HfFe2Si2 (Pbcm): biaxial strain in the (100) plane required for a target density

Calculations with MACE-MPA-0 in MACE serve to find the biaxial strain in the (100) plane at which the density of HfFe2Si2 (Pbcm) equals 9.20 g/cm³ within 0.03 g/cm³. Calculations are available only at -4.5, -3, -1.5 and 0 %.

The initial run at −3 % yields 9.40 g/cm³. The value so far is too high. Since stretching a crystal usually lowers its density, the next setting is 0 %, which gives 9.01 g/cm³.

Drawn through the last two runs, a straight line meets the target at about −1.5 %. The next run is at −1.5 %, the nearest setting, and gives 9.21 g/cm³. The search thus ends after three runs, the target of 9.20 g/cm³ being met within the tolerance.